Determination of the strain along [0001] under uniaxial stress at which TaVC2 (P-6m2) reaches a target density

Target: density of TaVC2 (P-6m2) equal to 10.36 g/cm³, tolerance 0.01 g/cm³. Variable: strain along [0001] under uniaxial stress. Method: PBE. Program: GPAW 26.7.0. Runs are available only at the following settings: -1, 0, +1 and +2 %.

Starting at 0 %, the result is 10.45 g/cm³. Because stretching a crystal usually lowers its density, and the value obtained so far is too high, the search moves to +1 %. This run gives 10.41 g/cm³.

Assuming a linear dependence between the last two runs gives +2.3 %. The closest setting available, +2 %, yields 10.36 g/cm³. The tolerance is met. No further runs are made.